Calculations with LDA in VASP 6.6.1 search 11 films that contain iron for a net spin moment per atom of 1.61 μB, within 0.08 μB. One candidate is calculated at a time. The geometries come from an earlier relaxation with PBEsol. Earlier calculations give the density of states near the Fermi level of each candidate. The table below lists them.

```
candidate,crystal structure,film,DOS within 0.2 eV of the Fermi level (states/eV per atom)
Fe2Ni(110),Cmme,5.8 Å,1.37
FeB4(010),Pnnm,5.3 Å,0.50
Al3Fe4(001),–,"10 Å, Al at the surface",0.84
Al3Fe2(001),I4/mmm,14.2 Å,0.81
Mn2FeSn(100),Ama2,6.3 Å,1.49
LiTiFePt(110),F-43m,6.2 Å,1.07
FeNi(11-20),WC type,8.6 Å,1.14
Fe4Co(001),I4/mmm,21.1 Å,1.11
FeNi3Si4(001),–,"9 Å, Fe at the surface",0.54
Fe3Ge(0001),P6_3/mmc,4.2 Å,1.25
Fe2NiPt(110),Pmmm,8.5 Å,1.00
```

For films that contain iron, earlier results link a higher density of states near the Fermi level with a larger net spin moment per atom in most cases. The choice of the next candidate followed this rule.

The search starts with LiTiFePt(110). The result is 0.32 μB. This falls short of the target. Mn2FeSn(100) is chosen next, since its density of states near the Fermi level of 1.49 states/eV per atom is higher. The result is 1.75 μB. By a linear estimate, the target lies at a density of states near the Fermi level of about 1.45 states/eV per atom. The nearest candidate left is Fe2Ni(110) (1.37 states/eV per atom). It gives 1.94 μB. The result for Fe2Ni(110) moved away from the target. This goes against the rule of thumb. The density of states near the Fermi level is not all that counts. The search continues. Since the value exceeded the target, FeNi(11-20) was chosen for its lower density of states near the Fermi level of 1.14 states/eV per atom. The result was 1.65 μB. This crystal is therefore the one sought.